**Finding a crystal of a chosen work function among films that contain tantalum**

A search is made among 10 films that contain tantalum for a work function of 4.967 eV, within 0.040 eV. One candidate at a time is calculated, with PBE in CP2K 2026.2.

Earlier calculations give the following values of mean nearest-neighbour distance for the candidates.

```
candidate,crystal structure,film,mean nearest-neighbour distance (Å)
TaW2(001),Fmmm,13.5 Å,2.73
Ta5Si4Ge6(0001),–,"11 Å, Si at the surface",2.59
TaW3(110),Fm-3m,4.5 Å,2.63
TaRu3(111),Cu3Au type,4.5 Å,2.57
Ta2VC3(010),Immm,8.7 Å,2.09
TaWO4(100),–,"10 Å, O at the surface",1.97
TiTaRu2(110),P4/mmm,4.4 Å,2.56
TaGe2(0001),–,"11 Å, Ge at the surface",2.61
Ta2NbC3(010),Immm,9.0 Å,2.13
TaW(010),Cmmm,6.9 Å,2.75
```

The choice was guided by earlier results for films that contain tantalum: where the mean nearest-neighbour distance is larger, the work function is mostly larger as well.

A first calculation, for Ta2VC3(010), gives 3.833 eV. To bring the result up, TaW(010) is calculated next, with a larger mean nearest-neighbour distance of 2.75 Å. It gives 4.969 eV. With this, a crystal matching the target of 4.967 eV is identified. The search ends here.